**The pressure at which Ga6InAs7 (R3m) reaches a target change in volume per atom**

This section describes how I searched for the pressure at which the change in volume per atom of Ga6InAs7 (R3m) equals −5.7 % within 0.3 %, with calculations at the GFN1-xTB level in tblite 0.8.0. Only 2, 4, 6 and 8 GPa can be used as settings.

I started at 6 GPa, which gives −8.0 %.
This is below the target, and a single run does not show which way to go, so I made a second run at 4 GPa. It gives −5.8 %.
The value is within the tolerance, so the search was complete after two runs.